The question is at which strain along the line at right angles to a shortest lattice vector under uniaxial stress the minimum optical phonon frequency of FeNiPBr (single layer) comes to 81.4 cm⁻¹ to within 0.5 cm⁻¹. It is answered by calculations with PBEsol in the unnamed code. No setting other than -1.6, -0.8, 0, +0.8 and +1.6 % can be used in the runs.

An initial run at 0 % returns 86.8 cm⁻¹. The result lies above the target. A single run cannot indicate the direction of change, so a second is made at −0.8 %, returning 84.3 cm⁻¹. On a linear estimate the target lies at about −1.73 %. Of the settings available, −1.6 % is nearest. It gives 81.7 cm⁻¹. That lies within the tolerance, and no further runs are needed.